**Finding the share of V replaced by Nb that gives HfV3O8 (Pmmm) a target lattice parameter b**

Calculations with PET-OMat-S in UPET are used to find the share of V replaced by Nb at which HfV3O8 (Pmmm) has a lattice parameter b of 6.954 Å, within 0.020 Å. The set of permitted settings is limited to 0, 33.3, 66.7 and 100 %.

The first run, at 66.7 %, gives 6.754 Å. The result lies below the target. To find the direction, a second run at 33.3 % is needed, and it gives 6.716 Å. The last step went the wrong way. The next run is at 100 %, on the other side, and gives 6.962 Å. With this result inside the tolerance, the workflow finishes after three runs. Interpolation between the runs places the exact value of 6.954 Å at about 98.7 %.